Which of the films with (110) faces has the wanted ionisation energy?

We search 11 films with (110) faces for an ionisation energy of 6.717 eV, within 0.100 eV, using r2SCAN calculations in the unnamed plane-wave code, one candidate after another. Before starting, look at the band gap of the candidates, which earlier calculations provide:

| candidate | crystal structure | film | band gap (eV) |
|---|---|---|---|
| CuBSe2(110) | I-42d | 7.4 Å | 1.3 |
| ZnBeTe2(110) | I-42d | 10.3 Å | 2.2 |
| Mn2As2O7(110) | C2/m | 15.7 Å | 1.4 |
| ZrO2(110) | P2_1/c | 3.6 Å | 4.3 |
| InAgSe2(110) | I-42d | 12.9 Å | 1.2 |
| GeO2(110) | rutile | 15.7 Å | 2.2 |
| SrGeF6(110) | Fm-3m | 11.9 Å | 5.8 |
| K2SiF6(110) | Fm-3m | 8.6 Å | 7.9 |
| Mg2V2O7(110) | C2/m | 15.1 Å | 3.1 |
| InHO2(110) | Pmn2_1 | 13.6 Å | 2.1 |
| Sn(110) | diamond | 7.1 Å, H-capped | 1.0 |

The choice is guided by earlier results for films with (110) faces, where a higher ionisation energy is mostly found together with a larger band gap.

First, InAgSe2(110) is calculated, giving 5.834 eV. Too low. A larger band gap is needed, so ZnBeTe2(110) (2.2 eV) is next, giving 5.493 eV. Against the rule of thumb, ZnBeTe2(110) takes the result further from the target. Clearly band gap is not the only factor, and the search continues. Since the result is too low, we pick a crystal with a larger band gap, namely ZrO2(110) (4.3 eV), and get 6.709 eV. So ZrO2(110) is the answer, with 6.709 eV, found after three runs.